At what strain along [110] under uniaxial stress does the transverse strain of SiC (zinc blende) reach -0.300 %, to within 0.030 %? We answer this with PET-OMat-S calculations in UPET. Calculations are available only at -2, -1, +1 and +2 %, so the answer has to be one of these settings.

Starting at -1 %, we find 0.136 %.

With the value too high, the relevant fact is that a crystal that is stretched in one direction usually shrinks across it. Accordingly the next run uses +2 %, giving -0.306 %. That is close enough to -0.300 %, and the search stops after two runs.